We want the biaxial strain in the (001) plane at which BaSrZrTiO6 (Pmm2) has a mean nearest-neighbour distance of 2.1488 Å, give or take 0.0010 Å. I used r2SCAN in VASP 6.6.1 to find it. Any run would have to use one of 0, +1.5, +3 and +4.5 %.

I started at 0 %. That gives 2.1199 Å. Right now the value is too low. Since stretching a crystal usually moves its atoms apart, I moved to +3 %. The value there is 2.1411 Å. Drawing a straight line through the last two points puts the target near +4.1 %. The nearest setting I can use is +4.5 %. It gives 2.1494 Å. That result meets the target within the tolerance. No further runs are needed.